This memo describes a search for the pressure at which MgSnTe2 (P-6m2) has a density of 4.363 g/cm³, with a tolerance of 0.030 g/cm³. The calculations use rev-vdW-DF2 in VASP 6.6.1. Only the following settings can be evaluated: 0, 1, 2 and 4 GPa.

At 4 GPa, the initial run gives 4.857 g/cm³. The value so far is too high. Since pressure raises the density, the next run uses 2 GPa, which gives 4.538 g/cm³. A linear estimate from the last two runs places the target near 0.9 GPa. The run is therefore made at 1 GPa, the closest available setting, and gives 4.369 g/cm³. The result is close enough to the target, and the search stops after three runs.